**Worked example: searching crystals that contain carbon for a given volume per atom**

Problem: which of 14 crystals that contain carbon has a volume per atom of 23.38 Å³, within 0.50 Å³? The volume per atom is calculated for one candidate at a time with LDA in CP2K 2026.2. We start from the mean atomic mass, which is known for all candidates:

| candidate | structure | mean atomic mass (u) |
|---|---|---|
| Zr4Bi4C | I4/mmm | 134.76 |
| CO2 | P6_222 | 14.67 |
| Ti4AlPbC2 | P-6m2 | 56.21 |
| Na6SeC | P-6m2 | 28.62 |
| ZrSiC2 | R3m | 35.83 |
| GeCO4 | F-43m | 24.77 |
| SiC | Ama2 | 20.05 |
| Ge5Sn2C | R3m | 76.57 |
| Si2Ge5C | P3m1 | 53.92 |
| Zr5As3C2 | R-3m | 70.49 |
| Si3GeSnC3 | Pm | 38.95 |
| Zr3CN | R3c | 59.94 |
| SiGeCO6 | P2 | 23.19 |
| HgTe2C | R3m | 116.95 |

Among crystals that contain carbon, earlier results show that the volume per atom is mostly larger where the mean atomic mass is higher. This rule guides the search.

To start, we take Zr5As3C2, which gives 16.35 Å³.

Too low, then. Next is HgTe2C, whose mean atomic mass of 116.95 u is higher, and it yields 23.40 Å³.

The search ends with HgTe2C at 23.40 Å³, after two runs.